**Selection of crystals that contain sulfur by density**

Among 10 crystals that contain sulfur, a crystal with a density of 6.937 g/cm³ within 0.200 g/cm³ is sought. The density is obtained for one candidate after another from PET-OMat-S calculations in UPET. The table below lists the known mean atomic mass for each candidate.

```json
[
  {"candidate": "FeS (I-4m2)", "mean atomic mass (u)": 44},
  {"candidate": "Hf4BS2N (P-3m1)", "mean atomic mass (u)": 100},
  {"candidate": "Cu3PS4 (Pmn2_1)", "mean atomic mass (u)": 44},
  {"candidate": "CdCu2HgS4 (P3m1)", "mean atomic mass (u)": 71},
  {"candidate": "Li2VBiS6 (R-3)", "mean atomic mass (u)": 47},
  {"candidate": "Ag3PS3 (R3c)", "mean atomic mass (u)": 64},
  {"candidate": "Pb2TeS (Fmmm)", "mean atomic mass (u)": 144},
  {"candidate": "Zn2InCuS4 (I-42m)", "mean atomic mass (u)": 55},
  {"candidate": "ZnHgTeS (P3m1)", "mean atomic mass (u)": 106},
  {"candidate": "MgZn5S6 (P3m1)", "mean atomic mass (u)": 45}
]
```

Earlier results for crystals that contain sulfur show that those with a higher mean atomic mass mostly have a higher density. This guides the choice of the next candidate. Starting with MgZn5S6, the calculation yields a density of 3.637 g/cm³. With the result too low, a candidate with a higher mean atomic mass is selected, namely Hf4BS2N at 100 u. It yields 10.974 g/cm³. A linear estimate from the last two results places the target near a mean atomic mass of 70 u. The closest remaining candidate is CdCu2HgS4, at 71 u. Its result is 5.440 g/cm³. Outcome: the target of 6.937 g/cm³ was not reached. Taken together with the guiding rule, the results so far place the wanted mean atomic mass between 71 u and 100 u. No candidate not yet tried has a value in that interval, and the search has accordingly been stopped. The closest value obtained was 5.440 g/cm³, for CdCu2HgS4.